### Searching crystals of space group P2 that contain oxygen for a given mean nearest-neighbour distance

The aim is to find, among 12 crystals of space group P2 that contain oxygen, one with a mean nearest-neighbour distance of 1.8311 Å, within 0.0200 Å. Candidates are calculated one by one with SevenNet-0+D3(BJ) in SevenNet 0.13.0. Each candidate's mean atomic mass, known beforehand, is given below.

```
candidate,mean atomic mass (u)
HfSiO4,45
Si3SnO8,28
SiGe3O8,31
SiSn3O8,43
GePbCO6,43
Si3GeO8,24
Ag2Si2O5,39
ZrSiO4,31
TiSiO4,23
TaNbBi2O8,68
TiSiCO6,20
YScTaNbO8,45
```

For crystals of space group P2 that contain oxygen, earlier results link a higher mean atomic mass to a larger mean nearest-neighbour distance in most cases, which helps pick the next candidate.

The search starts with YScTaNbO8, which gives 1.9765 Å. Too high. Next comes SiGe3O8, with a lower mean atomic mass of 31 u. Result: 1.8300 Å. This crystal meets the target of 1.8311 Å, and the search ends after two runs.